Using GPAW at the HSE06@PBE level, we calculate the band gap of 13 crystals of space group Cmc2_1 one at a time until a value of 4.87 eV, within 0.20 eV, is found. The crystal structures had previously been relaxed with PBEsol. The candidates and their known values of the mean atomic mass are given in the following table.

```
candidate	mean atomic mass (u)
Na2SiO3	20
Si2N2O	20
Ba2Nb2O7	52
NbAlO4	31
BaCa2As2	73
Sr2YInSe5	86
Hf2N2O	80
Ca2Nb2O7	34
LaTaO4	64
Ag2GeS3	64
NbSbO5	42
Ga3P2N	48
Li2AgI3	84
```

The choice of candidates is guided by the observation, from earlier results for crystals of space group Cmc2_1, that a higher mean atomic mass tends to coincide with a smaller band gap. The initial calculation, for NbSbO5, returns a band gap of 4.23 eV. With the value too low, a lower mean atomic mass is sought, and Ca2Nb2O7 (34 u) is selected. It returns 4.89 eV. Agreement with 4.87 eV is achieved within the tolerance, identifying this crystal as the one sought.